The share of Lu replaced by Sc required for a prescribed density in Lu3TaO7 (C222_1)

Using MACE at the MACE-MPA-0 level, I search for the share of Lu replaced by Sc that brings the density of Lu3TaO7 (C222_1) to 5.5 g/cm³, with a tolerance of 0.2 g/cm³. I could only run calculations at 0, 33.3, 66.7, 83.3 and 100 %, so the answer is restricted to these settings.

At 83.3 %, the first calculation yields 6.2 g/cm³. This is too high, and a single run does not show which direction to take, so I run a second calculation at 66.7 %. It gives 7.0 g/cm³.

Drawing a straight line through the two most recent results, I place the target at about 98 %. The calculation at 100 %, the closest setting available, yields 5.4 g/cm³. This is close enough to 5.5 g/cm³ to meet the tolerance, and I stopped there.

For completeness, I list every run in the sequence in which it was carried out.

| share replaced (%) | density (g/cm³) |
|---|---|
| 83.3 | 6.2 |
| 66.7 | 7.0 |
| 100 | 5.4 |